# Biaxial strain in the plane normal to [001] required for a target pressure in BN (zinc blende)

The question is which biaxial strain in the plane normal to [001] brings the pressure of BN (zinc blende) to 13.1 GPa, within 0.9 GPa. Calculations with LDA in the unnamed plane-wave code answer it. The available settings are limited to -3, -2, -1.5 and -0.5 %.

The search begins at -3 %, with a result of 20.7 GPa. The last result was too high. Given that stretching a crystal lowers the pressure in it, -2 % is chosen next. It yields 13.3 GPa. The result lies within tolerance. Total: two runs.